# Band gap of HC (P-3m1) as a function of shear strain between [11-20] and [1-100]

Target: a band gap of 10.74 eV ± 0.03 eV for HC (P-3m1). Parameter varied: shear strain between [11-20] and [1-100]. Method: non-SCC DFTB, DFTB+. Before these calculations, all structures were relaxed with PBE+D3(BJ). The protocol allows calculations at 0, +1.5, +3 and +4.5 % and at no intermediate or further settings.

An initial run at 0 % returns 10.82 eV.

The first run used an end setting of the range and its result was too high, so only settings on one side remain. The next is +3 %, which gives 10.54 eV.

Estimate (straight line through the last two runs): about +0.9 %. Next run at +1.5 %, nearest available. Result: 10.73 eV.

This meets the target of 10.74 eV within the tolerance, and the search stops here.